Runs at different values of the pressure were performed with r2SCAN in VASP 6.6.1 in order to bring the density of CsBr (CsCl type) to 4.64 g/cm³, within 0.04 g/cm³. Runs are possible at 0, 1, 2, 3 and 4 GPa only, and no other settings were considered.

At 0 GPa, a value of 4.37 g/cm³ is obtained.

It is known that pressure raises the density. With the value so far too low, 1 GPa was therefore calculated next, giving 4.62 g/cm³. The target value, 4.64 g/cm³, is thus reached within the tolerance, and the search was stopped.